Calculations with r2SCAN in VASP were made for one candidate after another, to find among 9 crystals that contain hafnium one with an effective hole mass of 0.731 mₑ within 0.040 mₑ.

The band gap of each candidate was known from earlier calculations and is listed in the table below.

```
candidate,structure,band gap (eV)
Zr3HfSn4S16,P2/m,0.7
ZrHfTi6O16,Pmmm,2.4
Hf3TiO8,Pm-3m,2.0
ZrHfPb2O6,R3m,3.5
Zr3Hf3S2N6O,Cm,1.6
BaSr2Hf3O9,P4/mmm,4.3
HfS2,Pca2_1,1.5
HfSn3O8,I-42m,2.5
HfGeSn2N4,Cm,1.5
```

Since earlier results for crystals that contain hafnium had mostly paired a larger band gap with a larger effective hole mass, this relation was used to pick the next candidate.

The first candidate, BaSr2Hf3O9, gave an effective hole mass of 1.312 mₑ.

Since the value was above the target, the search moved to a smaller band gap with ZrHfPb2O6, at 3.5 eV, which gave 0.850 mₑ.

A result that high called for a smaller band gap. The next candidate, HfSn3O8, with a band gap of 2.5 eV, gave 1.594 mₑ.

Against the rule of thumb, the result for HfSn3O8 lay further from the target than before. The band gap thus did not account for everything, and the search proceeded. Since the value was above the target, the search moved to a smaller band gap with Zr3HfSn4S16, at 0.7 eV, which gave 0.732 mₑ.

This was the crystal that had been looked for, and the search ended.